Adjusting pressure to reach a set lattice parameter a in NbN (rock salt)

The question was which pressure gave NbN (rock salt) a lattice parameter a of 4.3950 Å, within 0.0020 Å. It was answered with calculations using optB88-vdW in SIESTA. The workflow allowed runs at 0, 2.5, 5, 7.5 and 10 GPa and at no other settings.

The first run, at 0 GPa, gave 4.4369 Å.

At this point the result was too high. It is known that pressure usually shortens the lattice parameters. The search therefore moved to 5 GPa, which gave 4.4124 Å.

A straight line through the last two runs reached the target at about 8.6 GPa. The nearest setting available was 7.5 GPa, which gave 4.4011 Å.

The last two runs, joined by a straight line, pointed to about 8.8 GPa. At 10 GPa, the closest available setting, the result was 4.3915 Å.

Between the neighbouring settings 7.5 GPa and 10 GPa the result crossed the target of 4.3950 Å, but neither setting gave a value within the tolerance, so no setting was found. The closest was 10 GPa at 4.3915 Å. On a straight line between the two results, the target was reached at about 9.1 GPa.